## Search over thickness of a film with (11-20) faces for a chosen ionisation energy in Sr2H3I (P-3m1)

For Sr2H3I (P-3m1), the thickness of a film with (11-20) faces giving an ionisation energy of 3.93 eV within 0.02 eV is sought by calculation (PBE, VASP 6.6.1). Runs can be set up at 4.2, 6.4, 8.5 and 10.6 Å. Intermediate settings are not possible.

Run 1, at 8.5 Å, gives 3.89 eV. With the value too low and only one run so far, the next run is at 10.6 Å. It gives 3.64 eV.

Moving the other way, to 6.4 Å, gives 3.94 eV. The target was 3.93 eV, and this result is within tolerance. Done.